## Searching over the share of O replaced by N for a target lattice parameter a in Si3SnO8 (Cmmm)

The task is to find the share of O replaced by N at which Si3SnO8 (Cmmm) has a lattice parameter a of 5.997 Å, allowing a deviation of 0.002 Å. To do so, we perform calculations with LDA in Quantum ESPRESSO. Only the settings 0, 3.12, 6.25 and 12.5 % are available for the calculations.

At 12.5 %, the calculated value is 6.017 Å. Since the first run sat at the edge of the available settings and its value was too high, the remaining settings all lie on one side. Of these, 6.25 % is tried next and gives 6.002 Å. The last two runs define a straight line, which crosses the target at approximately 4.2 %. At the nearest available setting, 3.12 %, we obtain 5.994 Å. The search ends without a setting that meets the tolerance. The target of 5.997 Å lies between the results for 3.12 % and 6.25 %, which are neighbouring settings, but neither result is close enough. The closer of the two is 3.12 %, with 5.994 Å. A straight line between the two results reaches the target at about 4.3 %.